For Li3Hg (Fm-3m), the share of Hg replaced by Ag is sought that gives a density of 3.75 g/cm³, with a tolerance of 0.10 g/cm³. All runs use PBE in VASP. The available settings are limited to 0, 25, 50, 75 and 100 %, and each run uses one of these.

An initial run at 100 % returns 3.19 g/cm³.
Since the result at the extreme setting was already too low, the search continues on the one remaining side with 50 %, which gives 4.24 g/cm³.
A straight line through the last two runs reaches the target at about 73 %. The nearest available setting is 75 %, which gives 3.73 g/cm³.
That lies within the tolerance, and no further runs are needed.